# Searching among crystals of space group R3 for a crystal with a chosen maximum zone-centre phonon frequency without LO shift

Target for this search: a maximum zone-centre phonon frequency without LO shift of 853 cm⁻¹, within 30 cm⁻¹, among 12 crystals of space group R3. Candidates are calculated in turn with PET-MAD-S 1.6 in UPET. Each candidate's mean nearest-neighbour distance, taken from earlier calculations, appears in the following table.

```
candidate,mean nearest-neighbour distance (Å)
InAu4Bi,2.8765
LuAl2GaS6,2.4083
Ge7Te6Se,2.7504
Ga7As6P,2.4240
Li2HfWS6,2.3579
InB2P3,2.0701
Hf3Ge3N8,1.8881
Ga7As3P4,2.3817
Li2HfWSe6,2.4847
ZnSn5Se6,2.6904
Ru4GeSn3,2.5550
Si3Pb3N8,1.8283
```

For crystals of space group R3, earlier results indicate that maximum zone-centre phonon frequency without LO shift mostly falls where mean nearest-neighbour distance is larger. The search uses this to pick candidates.

1. Starting with LuAl2GaS6, the calculation gives 369 cm⁻¹.
2. The value lies below the target. A candidate with a smaller mean nearest-neighbour distance is needed. Si3Pb3N8, at 1.8283 Å, gives 941 cm⁻¹.
3. Next, Hf3Ge3N8 is chosen, since its mean nearest-neighbour distance of 1.8881 Å lies nearest to the 1.9175 Å given by a straight line through the last two results. It gives 836 cm⁻¹.

This crystal is the one that was looked for, and the search ends here.